**Finding the pressure that gives ZrB2 (P6/mmm) a chosen Young's modulus**

We want to find the pressure at which ZrB2 (P6/mmm) has a Young's modulus of 489 GPa, with a tolerance of 3 GPa. To do this, we run PET-OMAD-S calculations in UPET 0.3.1 at several settings. The available settings are 0, 2.5, 5, 7.5 and 10 GPa. Any answer therefore has to be one of these values.

Our first calculation is at 0 GPa. The result is 463 GPa. With the starting setting at one extreme and its result too low, the remaining options all lay in one direction. Following that direction, 5 GPa was run next and gave 489 GPa. The value is within the tolerance, which completes the search after two runs.